To find the strain along [001] under uniaxial stress at which ZnCd3Te2Se2 (Amm2) has a band gap of 0.446 eV (within 0.004 eV), I ran a series of PBEsol calculations in VASP. The available settings are limited to -3.6, -2.4, -1.2 and 0 %, so the answer has to be taken from among these.

At 0 %, the calculation gives 0.391 eV. Since the starting point was an extreme setting and the result was too low, the search can only move in one direction. The next candidate is -2.4 %, and it yields 0.448 eV. The result is within the tolerance, which ends the search after two runs. An interpolation between the runs places 0.446 eV itself near -2.32 %.